At which biaxial strain in the (001) plane does the volume per atom of Al2GaInN4 (Cm) reach 12.015 Å³, within 0.030 Å³? Calculations with PBEsol in VASP answer this. Only the settings -2, -1, 0, +1 and +2 % are available for runs.

A first run is made at 0 %. It gives 11.884 Å³. It is known that stretching a crystal usually gives it more volume. As the value obtained so far is too low, the search moves to +2 %, and the result there is 12.165 Å³.

A linear estimate from the last two results places the target near +0.9 %, so the next run is at +1 %, the closest setting. It gives 12.025 Å³. Since this falls within the tolerance, the search is complete after three runs.